A screen of films that contain mercury for a chosen band gap

Among 11 films that contain mercury, we look for a band gap of 0.752 eV, give or take 0.070 eV. The candidates are calculated one after another using PBEsol in VASP.

Here is the mean nearest-neighbour distance of each candidate, as found in earlier calculations.

| candidate | crystal structure | film | mean nearest-neighbour distance (Å) |
|---|---|---|---|
| ZnHgTeSe(11-20) | P3m1 | 12.9 Å | 2.515 |
| Mg2Hg(100) | Pnma | 12.2 Å | 2.879 |
| K4HgP2(11-20) | R-3m | 5.6 Å | 2.830 |
| YHg(110) | CsCl type | 7.8 Å | 3.138 |
| KHgSe(001) | C2/m | 7.2 Å | 2.926 |
| AlGaHgO4(11-20) | R3m | 6.3 Å | 1.880 |
| TaHgS2(11-20) | R-3m | 5.0 Å | 2.555 |
| ZnHgS2(11-20) | R3m | 7.9 Å | 2.332 |
| BaHg(110) | CsCl type | 17.3 Å | 3.457 |
| ZnHgSe2(11-20) | P3m1 | 8.3 Å | 2.456 |
| Mg3HgTe3S(11-20) | P3m1 | 4.5 Å | 2.596 |

For films that contain mercury, earlier results suggest a simple guide: a larger mean nearest-neighbour distance usually comes with a smaller band gap.

1. Our first calculation is for YHg(110), and it gives a band gap of 0.000 eV.
2. We need to go up, so we try a smaller mean nearest-neighbour distance: K4HgP2(11-20) at 2.830 Å, which gives 0.639 eV.
3. Too low. We move to Mg3HgTe3S(11-20), whose mean nearest-neighbour distance is smaller at 2.596 Å, and get 2.408 eV.

This search ends without a hit. The guiding rule, together with the three runs made, suggests a mean nearest-neighbour distance somewhere from 2.596 Å to 2.830 Å, yet every candidate left to try sits outside that range. The nearest value came from K4HgP2(11-20), at 0.639 eV.